The ionisation energy of InAlSb2 (R3m) was to be brought to 5.21 eV, within 0.01 eV, by choosing the thickness of a film with (11-20) faces. Each run used r2SCAN in VASP 6.6.1. Runs were possible only at 4.5, 6.7, 9 and 11.2 Å.

At 11.2 Å, the first run gave 4.93 eV. Since the opening run sat at the edge of the available settings and came out too low, only one direction was left to search. 6.7 Å followed and returned 5.00 eV. The direction was right, the step too small. The next run, at 4.5 Å, gave 5.21 eV. As this lay within the tolerance, the search stopped here, having used three runs.